Locating the share of P replaced by Sb that gives AlIn3P4 (Pmm2) a chosen volume per atom

For AlIn3P4 (Pmm2), the question is which share of P replaced by Sb gives a volume per atom of 24.6 Å³, to within 0.5 Å³. It is answered with PBE calculations in VASP. The choice of setting is confined to 0, 25, 50, 75 and 100 %.

First run: 27.2 Å³ at 25 %. This is too high, and one run does not show which way to move, so a second run is made at 0 %. It gives 24.9 Å³. This is within the tolerance, so the search ends.